Search over thickness of a film with (11-20) faces for the minimum direct gap of MgZnO2 (R3m)

Goal: find the thickness of a film with (11-20) faces at which the minimum direct gap of MgZnO2 (R3m) reaches 2.13 eV, within 0.01 eV. Calculated with PBE in GPAW 26.7.0. We can compute at 4.9, 6.5, 8.2 and 9.8 Å and at no other settings.

First run at 8.2 Å: 2.03 eV. Too low. One run does not show which way to go. Second run at 9.8 Å: 1.96 eV. Wrong direction. Next: 4.9 Å, on the other side. It gives 2.19 eV. The target sits between 4.9 Å and 8.2 Å. So 6.5 Å next. Value: 2.13 eV. That is within the tolerance. We stop here.